The question addressed was at what strain along [111] under uniaxial stress the density of BaTiO3 (cubic perovskite) would be 6.282 g/cm³, with a tolerance of 0.010 g/cm³. It was answered by a series of PBEsol calculations in ABINIT. Runs were possible only at the following settings: -3, -1.5, 0, +1.5 and +3 %.

The first run, at 0 %, gave 6.176 g/cm³. The current value was too low, and because stretching a crystal usually lowers its density, the search turned to the side this implied. At -3 % the result was 6.282 g/cm³. The value was within the tolerance, so the search concluded after two runs.